We want the strain along [001] under uniaxial stress at which the transverse strain of NiSi2 (fluorite) reaches −0.53 %, within 0.10 %. LAK calculations in VASP answer this. We can run the calculation only at -2.4, -1.2, +1.2 and +2.4 %.

The search starts at −1.2 %, with a result of 0.51 %.

Here a crystal that is stretched in one direction usually shrinks across it. Our result is too high, so +1.2 % is the sensible next step. It yields −0.47 %. This lies within the tolerance of the target, so the search ends.